Density of W2Se3S (C2/m) as a function of biaxial strain in the (100) plane

The biaxial strain in the (100) plane at which W2Se3S (C2/m) has a density of 8.43 g/cm³ (tolerance 0.02 g/cm³) is determined from a series of MACE-MPA-0+D3(BJ) calculations with MACE. Calculations are available only at 0, +1, +2 and +3 %.

An initial calculation at +1 % gives 8.70 g/cm³.

It is known that stretching a crystal usually lowers its density. As the value so far is too high, the search continued with +2 %. The result was 8.57 g/cm³.

A straight line through the last two runs reaches the target at about +3.1 %. The nearest available setting is +3 %, which gives 8.44 g/cm³.

The deviation from the target 8.43 g/cm³ is within the tolerance, so the search stops here.

The following table lists all runs, ordered by time of execution.

```
strain (%)  density (g/cm³)
1                      8.70
2                      8.57
3                      8.44
```